## Finding the thickness of a film with (110) faces at which MgHfN2 (I-42d) reaches a target mean nearest-neighbour distance

Calculations with PET-OMAD-S in UPET 0.3.1 are used to locate the thickness of a film with (110) faces at which MgHfN2 (I-42d) has a mean nearest-neighbour distance of 2.0176 Å, within 0.0030 Å. Calculations are available only at 3.4, 5.1, 6.9 and 8.6 Å.

The first run, at 6.9 Å, gives 2.0068 Å. The result lies below the target. To find out which way to move, a second run is made at 8.6 Å, giving 2.0183 Å. This lies within the tolerance, and the search ends after two runs.